We search for the share of Br replaced by Cl that brings the band gap of BeBr2 (Ibam) to 6.089 eV within 0.050 eV, using r2SCAN+D3(BJ) in GPAW. Runs are available at 0, 25, 50, 75 and 100 % and at no other setting.

A first calculation at 75 % gives 6.591 eV.

Too high so far. Lacking a direction from a single run, we calculate at 50 % and obtain 6.381 eV.

Drawing a straight line through the last two results places the target near 15 %. We take 25 %, the nearest setting we can use, and obtain 6.120 eV.

This falls inside the tolerance, and no further run is needed.